# Crystals that contain silicon: looking for a suitable band gap

Here is the search for a band gap of 1.479 eV, within 0.200 eV, among 10 crystals that contain silicon. The band gap was calculated for one candidate at a time, with PBEsol in GPAW. For the geometries, I used structures that had been relaxed with PBE beforehand.

For guidance, the table below gives the known mean atomic mass of each candidate.

```
candidate   structure  mean atomic mass (u)
MgSiO3           C2/m                    20
Ti4PtSi3           Pm                    59
ZnSiS3            R3c                    38
HfSi2GeO8         R3m                    36
GeSiC2          P-4m2                    31
VMo3Si4Ge4       Imm2                    62
CdSiGe2S5          Cm                    50
ZrSiO4         P6_3mc                    31
Si3Ge              R3                    39
TiCo2MoSi2     P2_1/m                    53
```

For crystals that contain silicon, previous results suggest that where the mean atomic mass is higher, the band gap is mostly smaller. I let that guide the search.

1. Si3Ge was calculated first and gave a band gap of 0.320 eV.
2. Too low, so I moved to a crystal with a lower mean atomic mass, namely GeSiC2 (31 u), which gave 1.420 eV.

This crystal fits the target, so no further candidates needed checking.